My aim in this section is to find the pressure at which In8Te6SeS (Cmm2) attains a lattice parameter c of 10.995 Å, to within 0.040 Å. The calculations were done with r2SCAN+rVV10, using VASP. Calculations are available only at the following settings: 0, 1.5, 3 and 4.5 GPa.

A first calculation at 0 GPa yields 11.841 Å. The search has so far produced a value that is too high. As pressure usually shortens the lattice parameters, the setting to try next is 3 GPa. Its result is 11.235 Å. The straight line through the previous two results meets the target near 4.2 GPa. I chose 4.5 GPa as the closest setting and obtained 10.985 Å. With this result inside the tolerance, no further runs are needed. The search took three runs.